### Searching crystals of three elements for a given band gap

Among 12 crystals of three elements, the search looks for one with a band gap of 0.431 eV (within 0.100 eV). Each candidate is calculated separately with SCAN in GPAW. Before these calculations, all structures were relaxed with a different method, PBEsol.

The search uses the mean atomic mass of each candidate, already known and given in this table.

| candidate | mean atomic mass (u) |
|---|---|
| AlCuRu (half-Heusler) | 64 |
| AlGaAu (half-Heusler) | 98 |
| Ti2AlRu (P4/mmm) | 56 |
| BC2N (Pmm2) | 12 |
| ZrTa2C3 (P-3m1) | 82 |
| HfSiC2 (P3m1) | 58 |
| GaAlSb2 (R3m) | 85 |
| Al2GaN3 (P-3m1) | 28 |
| GaIn2P3 (I-4m2) | 65 |
| AlInO3 (R3) | 38 |
| Ca2PCl (R-3m) | 37 |
| Cu3AsP (P-6m2) | 59 |

Within crystals of three elements, previous results show an opposite trend between the two properties: as the mean atomic mass increases, the band gap mostly decreases. The next candidate is chosen with this in mind.

For the first candidate, GaIn2P3, the calculation gives 1.209 eV. That is above the target. The next candidate therefore has a higher mean atomic mass: GaAlSb2, at 85 u, which gives 0.389 eV. With this result the search is complete. It took two runs in total.